The target is a refractive index of 2.178 ± 0.030. Among 15 crystals of two elements, candidates are calculated one by one using r2SCAN (unnamed code). From earlier calculations, the candidates have the following band gaps:

```
candidate            band gap (eV)
AlN (zinc blende)             3.94
SnO2 (P6_222)                 2.62
CdS (R3m)                     1.58
Ge3N4 (Fd-3m)                 2.69
SiO2 (P3_221)                 6.60
ZrO2 (C2/m)                   4.95
SnO2 (P4_2/nmc)               1.70
ZnTe (R3m)                    1.81
ZnSe (R3m)                    1.90
Li2O (antifluorite)           5.77
MgTe (P4_2/mnm)               3.09
AlN (wurtzite)                4.88
AcI3 (P6_3/m)                 3.32
ThO2 (I4_1/amd)               3.49
AlS (Pnnm)                    2.12
```

Earlier results for crystals of two elements show that a larger band gap mostly accompanies a lower refractive index. This trend guides the choice of candidates.

1. Starting with SnO2 (P6_222), the refractive index is 1.663.
2. The last value lies below the target. Moving to a smaller band gap, SnO2 (P4_2/nmc) (1.70 eV) is calculated, and 2.179 is obtained.

The crystal therefore matches the target of 2.178 within tolerance, after two runs.